The search for a specified transverse speed of sound among crystals that contain indium

Among 12 crystals that contain indium, we seek one with a transverse speed of sound of 2.11 km/s (within 0.07 km/s). Candidates are calculated singly, with PET-OMAD-S in UPET, until one meets this. For each candidate, the mean nearest-neighbour distance is already known from previous calculations. These values are collected below.

\begin{tabular}{lr}
\hline
candidate & mean nearest-neighbour distance (Å) \\
\hline
In3As2P (I-4m2) & 2.596 \\
Lu3In2Pt3Sn (Amm2) & 2.812 \\
InB7As3P5 (Cm) & 2.006 \\
AlIn4Sb5 (I-4m2) & 2.777 \\
Sc3Ga3In2N8 (Pm) & 2.010 \\
ScAl2InN4 (P3m1) & 1.963 \\
YScIn2N4 (C2/m) & 2.290 \\
In4B2Sb3P3 (P3m1) & 2.384 \\
GaInB2N4 (P3m1) & 1.699 \\
Al5GaInAs6P (Cm) & 2.444 \\
Al3InAs4 (P-43m) & 2.486 \\
YIn2N3 (Immm) & 2.325 \\
\hline
\end{tabular}

Within crystals that contain indium, earlier calculations suggest that a larger mean nearest-neighbour distance usually comes with a lower transverse speed of sound. That tendency guides which candidate is tried next. We start with YIn2N3. Its transverse speed of sound is 3.45 km/s. That is too high, so the next candidate is a crystal with a larger mean nearest-neighbour distance: Lu3In2Pt3Sn, whose mean nearest-neighbour distance is 2.812 Å. It gives 1.76 km/s. Assuming a straight line through the last two results gives an estimated mean nearest-neighbour distance of 2.711 Å. Of the candidates still open, AlIn4Sb5, with 2.777 Å, is closest. It gives 1.96 km/s. That is too low, so the next candidate is a crystal with a smaller mean nearest-neighbour distance: In3As2P, whose mean nearest-neighbour distance is 2.596 Å. It gives 2.24 km/s. This brings the search to a close after four runs. The target was 2.11 km/s, and the results indicate that the wanted crystal should have a mean nearest-neighbour distance between 2.596 Å and 2.777 Å. Since no untried candidate lies between these values, nothing further is computed. The best approach came from In3As2P, at 2.24 km/s.